### Finding a crystal with a set minimum optical phonon frequency among crystals of space group P3m1

Which of 12 crystals of space group P3m1 has a minimum optical phonon frequency of 37 cm⁻¹, within 4 cm⁻¹? Candidates are calculated one at a time, using PBEsol in the unnamed plane-wave code. Each candidate has a volume per atom from earlier calculations. These are listed below.

<table>
<tr><th>candidate</th><th>volume per atom (Å³)</th></tr>
<tr><td>NbAlPC</td><td>15.84</td></tr>
<tr><td>Ti3TaAl2N2</td><td>13.08</td></tr>
<tr><td>Hf2TiC2N</td><td>11.26</td></tr>
<tr><td>Ge3C</td><td>16.96</td></tr>
<tr><td>Zn4TeSe2S</td><td>22.88</td></tr>
<tr><td>AlGa2As3</td><td>22.71</td></tr>
<tr><td>Nb4MoCN4</td><td>10.61</td></tr>
<tr><td>TiMo2SiC4</td><td>12.10</td></tr>
<tr><td>Cd3HgTe2Se2</td><td>31.17</td></tr>
<tr><td>Ga6SbAs4P</td><td>23.15</td></tr>
<tr><td>CuAgBr2</td><td>24.84</td></tr>
<tr><td>Ti2Ta2CN</td><td>12.93</td></tr>
</table>

For crystals of space group P3m1, volume per atom and minimum optical phonon frequency tend to move in opposite directions. Earlier results show a larger volume per atom mostly paired with a lower minimum optical phonon frequency. This steers the choice.

Candidate one is Ge3C. Result: 64 cm⁻¹. The result exceeds the target. So the search moves to a larger volume per atom, picking Zn4TeSe2S (22.88 Å³). The result is 36 cm⁻¹. This is the crystal sought. The search ends.